For CdHgTeS (P3m1), what share of Hg replaced by Mg gives a band gap of 1.40 eV within 0.04 eV? Calculations with HSE06, done in VASP, will tell us. The structures themselves come from an earlier relaxation with r2SCAN, not from the method used for the properties. The calculations can only be run at the following settings: 16.7, 50, 83.3 and 100 %.

To start, we try 16.7 %, which gives 0.27 eV. We started at the edge of the range of settings. That result was too low, which left only the settings on one side as candidates. Of these, 83.3 % came next, with a result of 1.28 eV. Since the last step helped but did not reach the target, we take 100 %, further along, and get 1.46 eV. The target of 1.40 eV falls between the results of the neighbouring settings 83.3 % and 100 %. Because neither result is within the tolerance and there is nothing in between to try, the search ends here. The closest result, 1.46 eV, comes from 100 %. A straight-line estimate between the two gives about 94 %.